# Matching a target maximum gap near the Fermi level within a set of tellurium-doped crystals that contain sulfur

In this protocol the maximum gap near the Fermi level of 11 tellurium-doped crystals that contain sulfur is calculated one crystal after the other with LDA in CP2K until one of them reaches 1.6 eV within 0.1 eV.

Values of the distance to the site's neighbours from earlier calculations are available for all candidates and are listed below.

\begin{tabular}{lrrr}
\hline
candidate & crystal structure & defect & mean distance to neighbours (Å) \\
\hline
ZnS & P6\_3mc & Te-doped, cell of 32 atoms & 2.5114 \\
CdZnS2 & P3m1 & Te-doped, cell of 36 atoms & 2.6204 \\
ZnCdSeS & R3m & Te-doped, cell of 28 atoms & 2.6306 \\
Sb2SeSI2 & Pmc2\_1 & Te-doped, cell of 24 atoms & 2.8853 \\
GaIn3Se2S2 & P3m1 & Te-doped, cell of 32 atoms & 2.7527 \\
MoS2 & P6\_3/mmc & Te-doped, cell of 24 atoms & 2.6861 \\
SnS2 & Fd-3m & Te-doped, cell of 48 atoms & 2.8329 \\
GaS & R-3m & Te-doped, cell of 52 atoms & 2.5844 \\
Cd6SeS5 & Cm & Te-doped, cell of 24 atoms & 2.7349 \\
MoSeS & C2/m & Te-doped, cell of 24 atoms & 2.6850 \\
GaInSeS & – & Te-doped, sheet, cell of 36 atoms & 2.7532 \\
\hline
\end{tabular}

Since earlier results for tellurium-doped crystals that contain sulfur show a smaller maximum gap near the Fermi level mostly accompanying a larger distance to the site's neighbours, this relation serves as a guide in the search.

For Te-doped Sb2SeSI2, with which the search opens, the result is 1.0 eV. The result is below the target, so we continue with Te-doped MoS2, a candidate with a smaller distance to the site's neighbours (2.6861 Å), and obtain 0.6 eV. For Te-doped MoS2 the result departs from the target instead of approaching it, so the distance to the site's neighbours cannot be all that matters. The search goes on from here. To raise the value toward the target, a crystal with a smaller distance to the site's neighbours is chosen next: Te-doped ZnS, at 2.5114 Å, which gives 1.6 eV. Since the value falls inside the tolerance, the search ends here with this crystal as the one sought.